**Candidates among crystals of space group P6/mmm that contain germanium with a prescribed volume per atom**

Which of 11 crystals of space group P6/mmm that contain germanium has a volume per atom of 13.58 Å³, within 0.10 Å³? The volume per atom is calculated for one candidate at a time, with PBE in GPAW 26.7.0. The following table gives the known mean atomic mass of each candidate.

| candidate | mean atomic mass (u) |
|---|---|
| YCo6Ge6 | 68 |
| TiCo6Ge6 | 64 |
| ScMn6Ge2Sn4 | 77 |
| YMn6Ge6 | 66 |
| HfMn6Ge2Sn4 | 87 |
| TiFe6Ge6 | 63 |
| ScFe6Ge6 | 63 |
| MgCo6Ge6 | 63 |
| FeGe | 64 |
| PtGe2 | 113 |
| TaCo6Ge6 | 75 |

Among crystals of space group P6/mmm that contain germanium, a higher mean atomic mass has mostly been found together with a larger volume per atom in earlier results, and the selection was guided accordingly.

First, TiCo6Ge6 is calculated, giving a volume per atom of 13.02 Å³.

With the result too low, YCo6Ge6 is taken next, as its mean atomic mass of 68 u is higher. It gives 13.62 Å³.

The target of 13.58 Å³ is matched within the tolerance by this crystal, and the search was closed after two runs.